Finding the thickness of a film with (10-10) faces that gives Ti2AlC (P6_3/mmc) the wanted mean nearest-neighbour distance

I searched for the thickness of a film with (10-10) faces that gave Ti2AlC (P6_3/mmc) a mean nearest-neighbour distance of 2.2320 Å within 0.0020 Å, calculating each setting with PBE in VASP. I was limited to runs at 5.3, 8, 10.6 and 13.3 Å, so no intermediate settings were tried.

My first run was at 13.3 Å. It gave 2.2690 Å. The result from the first run, made at an end setting, was too high. Because no setting existed past that end, the search could only continue in one direction, and 10.6 Å gave 2.2572 Å. Still not far enough, though the direction was right, so I continued to 8 Å. That gave 2.2456 Å. The last step had gone the right way but not far enough, so the next run was at 5.3 Å, further on. It gave 2.2327 Å. Since that was close enough to 2.2320 Å, no further runs were needed.